# Choice of a crystal with a prescribed work function from films with (0001) faces

To find which of 10 films with (0001) faces has a work function of 4.368 eV within 0.040 eV, I calculated the candidates one by one using GPAW at the PBE level. Earlier calculations provide the following values of the mean nearest-neighbour distance for the candidates.

\begin{tabular}{lrrr}
\hline
candidate & crystal structure & film & mean nearest-neighbour distance (Å) \\
\hline
Al2In(0001) & – & 8 Å, Al at the surface & 3.080 \\
NaMo3Se3(0001) & P6\_3/m & 6.8 Å & 2.626 \\
NaPb(0001) & – & 12 Å, Na at the surface & 3.467 \\
WSi2(0001) & P6\_222 & 6.6 Å & 2.535 \\
Ge4F(0001) & – & 13 Å, H-capped, F at the surface & 2.199 \\
Ni(0001) & hcp & 8.2 Å & 2.473 \\
TaSi2(0001) & P6\_222 & 4.4 Å & 2.576 \\
Co(0001) & – & 10 Å, Co at the surface & 2.446 \\
Zn(0001) & hcp & 10.2 Å & 2.626 \\
Al3Pt2(0001) & P-3m1 & 15.7 Å & 2.555 \\
\hline
\end{tabular}

Among films with (0001) faces, a larger mean nearest-neighbour distance has mostly gone with a smaller work function in earlier results. This guided the choice of candidates.

I began with Ge4F(0001), which gave 7.073 eV.

To bring the value down, I chose Al2In(0001), whose mean nearest-neighbour distance is larger at 3.080 Å. Its result was 4.382 eV.

Its value matches the target of 4.368 eV within the tolerance, so this is the crystal I was looking for.